### Target lattice parameter b for Cr2MoCN2 (Amm2): search over pressure

Calculations with MACE-MPA-0 in MACE are used to determine the pressure at which the lattice parameter b of Cr2MoCN2 (Amm2) equals 2.744 Å, within 0.001 Å. Calculations are available only at the following settings: 0, 2, 4 and 6 GPa.

The first run, at 0 GPa, gives 2.750 Å.

It is known that pressure usually shortens the lattice parameters. As the value was too high, the search moved to 4 GPa, and the result was 2.738 Å.

From a straight line through the two latest runs, the target lies at about 2.0 GPa. The nearest setting available is 2 GPa. It gives 2.744 Å.

The deviation from the target is within the tolerance. The search therefore ends.